Finding the right biaxial strain in the (001) plane for the mean nearest-neighbour distance of W4Te3Se2S3 (Pm)

We looked for the biaxial strain in the (001) plane that brings the mean nearest-neighbour distance of W4Te3Se2S3 (Pm) to 2.568 Å, with a tolerance of 0.001 Å, using optB88-vdW in CP2K 2026.2. Our choice was restricted to the settings we could actually run, which were -1.5, 0, +1.5 and +3 %.

We started at 0 % and got 2.561 Å. So far the value is too low. We know that stretching a crystal usually moves its atoms apart, so the next step was +3 %, which gave 2.575 Å. A linear estimate based on the last two runs gives about +1.5 %. We ran +1.5 %, as close to that as possible, and obtained 2.568 Å. That lies within the tolerance of the target, so no more runs are needed.

All of the runs described so far are summarised in the table below, in the order in which they were made.

\begin{tabular}{lr}
\hline
strain (\%) & mean nearest-neighbour distance (Å) \\
\hline
0 & 2.561 \\
3 & 2.575 \\
1.5 & 2.568 \\
\hline
\end{tabular}